Which of 12 films with (11-20) faces has an electron affinity of 4.0 eV, to within 0.1 eV? We calculate the electron affinity for one candidate at a time, using WC in SIESTA. The table below lists the band gap of each candidate, taken from earlier calculations.

```
candidate          crystal structure                   film  band gap (eV)
ZnSnTeC(11-20)                   R3m                  7.6 Å          0.553
In2PN(11-20)                    P3m1                  7.8 Å          0.736
CdZnS2(11-20)                    R3m                  6.0 Å          2.254
AgInTe2(11-20)                   R3m                  7.0 Å          0.339
CsBiF6(11-20)                      –  8 Å, F at the surface          2.602
In2SbAs(11-20)                   R3m                  8.9 Å          0.777
ZnCdTeSe(11-20)                  R3m                  4.4 Å          2.332
LuF3(11-20)                    P-3m1                  5.8 Å          6.459
Mg2Zn2SeS3(11-20)               P3m1                  5.9 Å          2.922
Ge4SnTe4S(11-20)                 R3m                  8.4 Å          0.732
MgSnN2(11-20)                  P-6m2                  3.7 Å          0.375
Si7C(11-20)                     P3m1                  9.1 Å          0.437
```

Among films with (11-20) faces, a larger band gap has mostly gone with a smaller electron affinity in earlier results, and this helps us decide what to try next.

We begin with MgSnN2(11-20), which gives an electron affinity of 4.3 eV. That is too high, so we pick a crystal with a larger band gap: In2SbAs(11-20), whose band gap is 0.777 eV. It gives 3.9 eV. This is within the tolerance, so this crystal is the one we were looking for.